## TaNbRu6 (P4/mmm): adjusting biaxial strain in the (001) plane to reach a set strain normal to the plane

The strain normal to the plane of TaNbRu6 (P4/mmm) should come to -1.14 %, within 0.20 %. The biaxial strain in the (001) plane that achieves this is sought with PET-MAD-S 1.6 in UPET. The available settings are -1.6, -0.8, +0.8 and +1.6 %, and nothing in between can be run.

Starting at +1.6 % yields -2.30 %. Current value: too low. It is known that a crystal that is stretched in a plane usually gets thinner across it. Accordingly, -0.8 % comes next and gives 1.21 %. From the last two runs, a linear estimate gives roughly +0.81 %. +0.8 % is the nearest setting on offer, and it yields -1.17 %. Close enough to -1.14 %. The search stops after three runs.